The density of ZrO2 (fluorite) should come to 6.15 g/cm³, within 0.01 g/cm³. Calculations in UPET 0.3.1 with PET-OMat-S show at which pressure this happens. Runs are possible only at 0, 3, 6 and 9 GPa.

At 0 GPa, the first result is 6.11 g/cm³. Because pressure raises the density, a value that is too low calls for a step toward 6 GPa. That run yields 6.26 g/cm³.

A straight line through the last two runs reaches the target near 1.6 GPa. The nearest available setting is 3 GPa, which gives 6.18 g/cm³. No setting reaches 6.15 g/cm³ within the tolerance. 0 GPa and 3 GPa are neighbours, and their results bracket the target, but neither lies within the tolerance. The closest is 3 GPa, with 6.18 g/cm³. A straight line between the two results reaches 6.15 g/cm³ at about 1.7 GPa.